Our goal: tune the biaxial strain in the (10-10) plane until the volume per atom of SiO2 (P6_222) comes to 13.669 Å³, to within 0.040 Å³. Each run is a PBEsol calculation done in VASP 6.6.1. The settings we can run are -3, -1.5, 0, +1.5 and +3 %, and those are the only ones available to us.

Starting at 0 %, we get 13.856 Å³. The value so far is too high. We know that stretching a crystal usually gives it more volume, so the next setting should be on the side this points to. That is −3 %, and it gives 13.440 Å³. A straight line through the last two runs reaches the target at about −1.3 %. The nearest setting we can use is −1.5 %, and it gives 13.652 Å³. That falls within the tolerance, so we are done.